**Finding the biaxial strain in the (001) plane that gives NiAgSi4 (P4/mmm) a chosen volume per atom**

Which biaxial strain in the (001) plane brings the volume per atom of NiAgSi4 (P4/mmm) to 15.218 Å³, give or take 0.010 Å³? Runs with PBEsol in VASP settle it. The available runs cover -3, -2, -1 and 0 % and nothing in between.

The search opens at 0 %, where the result is 15.371 Å³. It is known that stretching a crystal usually gives it more volume. With the current value too high, the search moves to -2 % and obtains 15.222 Å³. This lies close enough to the target to end the search.